The aim is to find the share of Ti replaced by Hf that brings the Poisson's ratio of TiN (rock salt) to 0.247 within 0.001, using PBEsol calculations performed in VASP 6.6.1. The available runs are restricted to the settings 0, 25, 50, 75 and 100 %.

At 25 %, the first run yields 0.234. The result lies below the target. To establish the direction, a second calculation is carried out at 50 %, which yields 0.241. A straight line through the last two runs reaches the target at about 71 %. The nearest available setting is 75 %, which gives 0.247. This meets the target within the tolerance, and the search is concluded.